For SnPb4S5 (Immm), the aim is a minimum direct gap of 0.312 eV within 0.005 eV. The shear strain between [100] and [001] is varied, and each setting is calculated with r2SCAN in VASP 6.6.1. The calculations are restricted to the following settings: 0, +2.25, +4.5 and +6.75 %.

Starting at 0 %, we obtain 0.357 eV. With the first run at the extreme setting and its value too high, there is no room to move outward. The search proceeds with +4.5 % and obtains 0.314 eV. Since this matches the target of 0.312 eV within the tolerance, no further runs are needed.